### Finding the strain along [0001] under uniaxial stress at which Lu (hcp) reaches a target transverse strain

We look for the strain along [0001] under uniaxial stress at which Lu (hcp) has a transverse strain of 0.401 %. A difference of 0.040 % is allowed. The runs use PET-OMAD-S in UPET. We can only run the calculation at -2, -1, +1 and +2 %. No other settings are available.

The first run, at +2 %, gives -0.350 %.

The last run gives a value that is too low. The next setting follows from the fact that a crystal that is stretched in one direction usually shrinks across it. It is +1 %, and it gives -0.181 %.

We draw a straight line through the last two results. It meets the target near -2.4 %. We run at -2 %, the closest setting, and get 0.389 %.

That is within the tolerance, so the search stops here.